Finding the biaxial strain in the (100) plane at which Ge5SnN8 (Pm) reaches a target band gap

At what biaxial strain in the (100) plane is the band gap of Ge5SnN8 (Pm) 1.32 eV, to within 0.01 eV? We find out with PBEsol calculations in VASP 6.6.1. The geometries are those relaxed beforehand with PBE. Runs are possible only at -1, -0.5, 0, +0.5 and +1 %.

We start at 0 % and get 1.28 eV. The value lies below the target, and a single point gives no direction. We therefore try +0.5 % and get 1.24 eV. A straight line through the last two runs reaches the target near −0.50 %. The nearest available setting is −0.5 %, which gives 1.32 eV. The result is close enough to the target of 1.32 eV. The search stops here.